This page tracks a search for the strain along [100] under uniaxial stress that brings the density of Ba2TiNbO6 (P4/mmm) to 6.156 g/cm³ within 0.006 g/cm³, with each run done in SevenNet at the SevenNet-0 level. Only the settings -2, -1, 0, +1 and +2 % are available for runs, so the search is limited to these.

The first run, at -2 %, gives 6.212 g/cm³. Our current value is too high. Physics points the way here: stretching a crystal usually lowers its density. Following that, we moved to 0 % and obtained 6.157 g/cm³. This lies within the tolerance of the target, so the search ends here, after two runs.